Which of 12 films with (10-10) faces has a maximum atomic spin moment of 1.610 μB, within 0.060 μB? The maximum atomic spin moment is calculated with PBEsol in the unnamed plane-wave code, one candidate at a time.

The following table lists the mean nearest-neighbour distance for every candidate, taken from earlier calculations.

```
candidate	crystal structure	film	mean nearest-neighbour distance (Å)
HfMnGe(10-10)	P-62m	17.0 Å	2.5418
CrAg2O2(10-10)	P-3m1	5.0 Å	2.0092
Al2Co3Cu3(10-10)	R-3m	5.8 Å	2.3549
InNi3(10-10)	P6_3/mmc	9.1 Å	2.4557
CrF3(10-10)	R-3c	7.1 Å	1.8333
FePd(10-10)	R-3m	6.2 Å	2.5114
HfFeGe(10-10)	P-62m	11.2 Å	2.5106
Ti2Cr2Sb3P(10-10)	–	14 Å, P at the surface	2.6149
MgCo2(10-10)	P6_3/mmc	8.2 Å	2.4337
MnPdGe(10-10)	P-62m	4.1 Å	2.5423
Ti2Cr2BiSb3(10-10)	–	14 Å, Bi at the surface	2.7154
MnAl2Si(10-10)	P6_3/mmc	6.9 Å	2.4526
```

For films with (10-10) faces, earlier results link a larger mean nearest-neighbour distance to a larger maximum atomic spin moment in most cases. The choice of the next candidate follows this trend. The first candidate is Ti2Cr2Sb3P(10-10), with a maximum atomic spin moment of 2.518 μB. Since the value lies above the target, Al2Co3Cu3(10-10) is chosen next for its smaller mean nearest-neighbour distance of 2.3549 Å. It yields 1.485 μB. Drawing a straight line through the last two results gives a mean nearest-neighbour distance of about 2.3864 Å. MgCo2(10-10), with 2.4337 Å, lies nearest and yields 1.605 μB. This is the crystal that was looked for, and the search stops here.